This memo tracks a search over 11 crystals of three elements. Target shear modulus: 77.40 GPa, within 5.00 GPa. Runs use PET-OMat-S in UPET 0.3.1, one crystal at a time. Earlier runs already give the mean nearest-neighbour distance for all candidates. See the table.

```
candidate	mean nearest-neighbour distance (Å)
Co4NiSi10 (R-3m)	2.307
TiNbSi2 (Pmm2)	2.608
MnFeGe2 (P2_1)	2.392
Al4Pt3Rh (R3)	2.569
TaSi4Ge5 (Cm)	2.429
Y2ScN3 (Immm)	2.355
Mg5Cd2Se7 (Immm)	2.771
Mg3Se2S (I-4m2)	2.538
NbVN2 (P6_3/mmc)	2.122
V2Se8I (I422)	2.488
In2AuSb3 (Imm2)	2.753
```

Guide for the choice: among crystals of three elements, a larger mean nearest-neighbour distance has mostly come with a lower shear modulus in earlier results.

We start with Y2ScN3. Result: 123.73 GPa.

Too high, so we look for a larger mean nearest-neighbour distance. V2Se8I has 2.488 Å. It gives 5.59 GPa.

The last two results, on a straight line, point to a mean nearest-neighbour distance of about 2.407 Å. MnFeGe2 (2.392 Å) is nearest and gives 75.27 GPa.

MnFeGe2 meets the target with 75.27 GPa. The search took three runs.